Task: among 10 crystals that contain aluminium, find one with a minimum direct gap of 3.533 eV, within 0.100 eV. Each candidate is calculated in turn with r2SCAN in VASP. Each candidate has a known mean nearest-neighbour distance from earlier calculations. See the table.

| candidate | mean nearest-neighbour distance (Å) |
|---|---|
| AlGa3Sb4 (Amm2) | 2.658 |
| AlGaInSb3 (Cm) | 2.689 |
| Sc5AlN6 (R32) | 2.063 |
| AlTlS2 (P6_3/mmc) | 2.630 |
| ScAlN2 (R3m) | 1.948 |
| LiAlC (half-Heusler) | 2.120 |
| AlBN2 (R-3m) | 1.864 |
| Sc3Al4GaN8 (Cm) | 1.931 |
| CaAlPO (P6_3mc) | 2.052 |
| AlGaInP3 (P3m1) | 2.388 |

The rule for crystals that contain aluminium is simple. A larger mean nearest-neighbour distance mostly comes with a smaller minimum direct gap. So mean nearest-neighbour distance guides the search.

The first candidate is AlGaInP3. Its minimum direct gap comes out as 1.508 eV. The value is too low. A smaller mean nearest-neighbour distance should help, so we try Sc3Al4GaN8 (1.931 Å). It gives 3.733 eV. The last two results give a straight line. The target lies at a mean nearest-neighbour distance of about 1.972 Å. Of the candidates left, ScAlN2 is closest (1.948 Å). It gives 3.560 eV. This crystal fits. The search stops here.